### Searching among crystals of space group C2 for a crystal with a target formation energy

Which of 12 crystals of space group C2 has a formation energy of −1.532 eV/atom, within 0.100 eV/atom? The formation energy is calculated for one candidate at a time with PBE in SIESTA 5.4.2. As a guide, the mean atomic mass of each candidate, already known, is listed in the following table.

| candidate | mean atomic mass (u) |
|---|---|
| Sc4SeS2O3 | 37 |
| Si2SnS6 | 41 |
| TaAlAs | 94 |
| Si3C | 24 |
| ScGaSi2O7 | 26 |
| ScInSi2O7 | 30 |
| Ge2SnO6 | 40 |
| CuAuSn4Pb4 | 156 |
| ZnCu4HgSi2Se8 | 76 |
| ScAlSi2O7 | 22 |
| Sc4N3F3 | 28 |
| TiNbSi2Ge2 | 57 |

Earlier results for crystals of space group C2 show that those with a higher mean atomic mass mostly have a higher formation energy. This guides the choice of the next candidate.

We start with Sc4SeS2O3. Its formation energy comes out as −2.598 eV/atom. The value is too low, so the search turns to a higher mean atomic mass: ZnCu4HgSi2Se8, at 76 u, gives −0.290 eV/atom. The straight line through the two latest results reaches the target at a mean atomic mass near 55 u, so TiNbSi2Ge2, at 57 u the nearest remaining choice, is calculated next. It gives −0.431 eV/atom. Because the last result exceeds the target, Ge2SnO6 is taken next for its lower mean atomic mass of 40 u. Its result is −1.363 eV/atom. The search ends here without a match. From the results so far and the rule that guided the search, the wanted crystal should have a mean atomic mass between 37 u and 40 u, but none of the untried candidates falls in that range. The closest result was that of Ge2SnO6, with −1.363 eV/atom.